We look among 8 crystals that contain aluminium for a volume per atom of 23.347 Å³ within 0.500 Å³, calculating one candidate after another with revTPSS in VASP. The table gives the known mean atomic mass for every candidate.

| candidate | mean atomic mass (u) |
|---|---|
| Al3GaB2As6 (P31m) | 51.8 |
| Ca2TaAlO6 (P4/mmm) | 38.4 |
| AlGaNi12Si2 (I4/mmm) | 53.6 |
| Al3B2As3P2 (Imm2) | 38.9 |
| ZrAl (P4/mmm) | 59.1 |
| Al2CuRu (P4mm) | 54.6 |
| AlNiCu2 (P2/m) | 53.2 |
| AlIn3SbAsP2 (Pm) | 78.8 |

For crystals that contain aluminium, earlier results link a higher mean atomic mass mostly to a larger volume per atom. The next candidate is picked accordingly.

AlNiCu2 comes first and yields 11.586 Å³. Below the target, so a higher mean atomic mass is needed: AlIn3SbAsP2, at 78.8 u, gives 27.246 Å³. Too high. Next is ZrAl, whose mean atomic mass is lower (59.1 u). Result: 18.933 Å³. No remaining candidate lies in the required mean atomic mass window of 59.1 u to 78.8 u, which follows from the results and the rule that guided the search. The search therefore stops here, after three runs. Closest was AlIn3SbAsP2, at 27.246 Å³.